## Tuning the volume per atom of GaIn3AsP3 (Cm) by share of In replaced by Al

I look for the share of In replaced by Al that gives GaIn3AsP3 (Cm) a volume per atom of 22.12 Å³, within 0.30 Å³. Method: PBE, run in VASP. Only 0, 33.3, 66.7 and 100 % can be computed, so I stay with those.

Starting point 100 %. Result: 21.51 Å³. Since the first run sat at an extreme setting and gave too low a value, only one direction is left to search. The next run used 33.3 %. It gave 24.13 Å³. Bracketed by 33.3 % and 100 %. I try 66.7 %, which lies between, and get 22.81 Å³. The search ends without a match. 66.7 % and 100 % are neighbouring settings whose results bracket 22.12 Å³, yet both miss the tolerance. I keep 100 % as the closest, at 21.51 Å³. Interpolating linearly, 22.12 Å³ would be reached at about 84 %.